## A search of crystals that contain indium for a given density

Which of 12 crystals that contain indium has a density of 5.4 g/cm³, within 0.2 g/cm³? To find out, the density was calculated for one candidate after another with PBEsol in VASP. The table below gives the mean atomic mass of every candidate, which was known beforehand.

```
candidate	mean atomic mass (u)
Sc9InSn2B3 (P-3m1)	53
In4Br3N3 (Cm)	74
InAu6Sb (Pmm2)	177
InPdSn2 (P-3m1)	115
Al3GaInAs2P3 (Pm)	51
LaInO3 (Pnma)	60
InAgO2 (P6_3/mmc)	64
Al5InP6 (P31m)	36
ScAl3In2N6 (P3m1)	37
AlIn2As2N (Imm2)	70
MnInBr3 (R3m)	82
Mg6InCd (P-6m2)	47
```

In earlier results for crystals that contain indium, the mean atomic mass and the density mostly rise together, with a higher mean atomic mass going with a higher density, and this guided the choice. First, ScAl3In2N6 was calculated, and the result is 4.8 g/cm³. The result falls short of the target, so Mg6InCd was chosen for its higher mean atomic mass (47 u). It gives 3.6 g/cm³. This is further from the target than before, despite the mean atomic mass of Mg6InCd, so the mean atomic mass alone cannot guide the search. I carried on nonetheless. Since the result is too low, I moved to AlIn2As2N, whose mean atomic mass is higher at 70 u, and this gives 5.5 g/cm³. This is within the tolerance, so this crystal is the one that was being looked for.